Finding the biaxial strain in the (0001) plane that gives YGaN2 (P3m1) a chosen density

Here we look for the biaxial strain in the (0001) plane at which the density of YGaN2 (P3m1) equals 5.025 g/cm³, within 0.010 g/cm³, based on PET-OMat-S calculations in UPET 0.3.1. Runs are available only at the following settings: -2.4, -1.2, 0, +1.2 and +2.4 %.

At 0 %, the starting point, the result is 5.111 g/cm³.

The value so far is too high. Since stretching a crystal usually lowers its density, the next setting to try is +2.4 %, and it gives 5.020 g/cm³.

That falls within the tolerance, which completes the search in two runs.